The task is to find, among 11 crystals of two elements, a crystal whose refractive index is 1.844 within 0.050. Each candidate is calculated in turn with PBE, using Quantum ESPRESSO.

From earlier calculations, the minimum direct gap of each candidate is already known, as listed below.

| candidate | minimum direct gap (eV) |
|---|---|
| BeTe (zinc blende) | 3.7 |
| TiO2 (Fd-3m) | 3.3 |
| BaO2 (I4/mmm) | 2.3 |
| MgO (rock salt) | 4.5 |
| PbCl2 (rutile) | 3.2 |
| WN2 (P6_3/mmc) | 1.7 |
| RbI (rock salt) | 3.8 |
| CsBr (CsCl type) | 4.3 |
| ZrO2 (fluorite) | 3.8 |
| Li3Sb (P6_3/mmc) | 1.8 |
| KF (rock salt) | 6.0 |

For crystals of two elements, earlier results indicate that the refractive index is mostly lower where the minimum direct gap is larger. We let this steer the search.

1. Take Li3Sb first. Its calculated refractive index is 2.875.
2. That is too high, so we turn to a crystal with a larger minimum direct gap: BeTe, whose minimum direct gap is 3.7 eV. It gives 2.735.
3. Too high, so a larger minimum direct gap is wanted. We take MgO (4.5 eV), which yields 1.798.

This is the crystal we were looking for, so the search ends here.